In this example we ask which of 8 crystals that contain hafnium has a mean nearest-neighbour distance of 1.9581 Å, within 0.0300 Å. The mean nearest-neighbour distance is calculated for one candidate at a time, using PET-OMat-S in UPET 0.3.1. To guide the search we use the mean atomic mass, which is known for each candidate and shown in the following table.

| candidate | mean atomic mass (u) |
|---|---|
| HfVSiGe (Pmm2) | 83 |
| NaLi2HfCuSe4 (P-42m) | 66 |
| HfNb (Cmmm) | 136 |
| HfNb2CN2 (C2/c) | 67 |
| ZrHfAlAsTe2 (P-4m2) | 104 |
| HfMoP2 (Imm2) | 84 |
| HfTaC2 (P-4m2) | 96 |
| HfVO4 (P2_1/c) | 49 |

It helps to know a trend seen in earlier results for crystals that contain hafnium: a higher mean atomic mass usually comes with a larger mean nearest-neighbour distance. We rely on this trend when picking candidates.

For the first run we choose HfNb, and obtain 2.9449 Å.

Since the value is too high, the next candidate should have a lower mean atomic mass. We take NaLi2HfCuSe4 (66 u) and find 2.5863 Å.

The result lies above the target. We therefore turn to HfVO4, which has a lower mean atomic mass of 49 u, and obtain 1.9697 Å.

With this result we have found the crystal we were looking for, and no further candidates need to be examined.